10 crystals that contain nickel. Looking for a maximum zone-centre phonon frequency without LO shift of 249.7 cm⁻¹ (within 4.0 cm⁻¹). One calculation per candidate, PBE in VASP.

Known from earlier runs: the volume per atom of each candidate. See the table.

| candidate | volume per atom (Å³) |
|---|---|
| MgNiO2 (R-3m) | 9.441 |
| NiBi (NiAs type) | 19.889 |
| NiAg2Sn (Heusler) | 17.345 |
| GaNi3Hg2 (P4/mmm) | 14.690 |
| NiAuSnSb (P3m1) | 20.515 |
| LaNiIrAs2 (P4/nmm) | 18.440 |
| NiIrSi (half-Heusler) | 14.249 |
| NiCuAgBi (F-43m) | 17.391 |
| Fe2NiRu (P4/mmm) | 12.328 |
| ZnNi (P4/mmm) | 12.098 |

We pick using a trend seen before in crystals that contain nickel. Those with a larger volume per atom mostly have a lower maximum zone-centre phonon frequency without LO shift. The trend is not assumed beyond crystals that contain nickel.

Run 1 is Fe2NiRu. Its maximum zone-centre phonon frequency without LO shift comes out at 236.4 cm⁻¹. Under target, so smaller volume per atom next. Candidate ZnNi, volume per atom 12.098 Å³. Result: 248.9 cm⁻¹. This crystal is the one we wanted. Search done after two runs.